# Matching a target maximum zone-centre phonon frequency without LO shift within crystals of the NiAs type that contain sulfur

The question is which of 14 crystals of the NiAs type that contain sulfur has a maximum zone-centre phonon frequency without LO shift of 265 cm⁻¹, within 7 cm⁻¹. The maximum zone-centre phonon frequency without LO shift is calculated with PBEsol in VASP, one candidate at a time. The candidates are listed below together with their known mean atomic mass.

| candidate | mean atomic mass (u) |
|---|---|
| PbS | 119.6 |
| CdS | 72.2 |
| PdS | 69.2 |
| MgS | 28.2 |
| BeS | 20.5 |
| BaS | 84.7 |
| TiS | 40.0 |
| NbS | 62.5 |
| NiS | 45.4 |
| ZnS | 48.7 |
| CrS | 42.0 |
| FeS | 44.0 |
| CoS | 45.5 |
| TaS | 106.5 |

Within crystals of the NiAs type that contain sulfur, previous results suggest that a higher mean atomic mass usually comes with a lower maximum zone-centre phonon frequency without LO shift, so the mean atomic mass serves as a guide. The search opens with TiS, for which the result is 362 cm⁻¹. Since the result lies above the target, the next candidate should have a higher mean atomic mass. The crystal CdS, with 72.2 u, gives 264 cm⁻¹. With this the result falls inside the tolerance, which identifies the crystal that was looked for.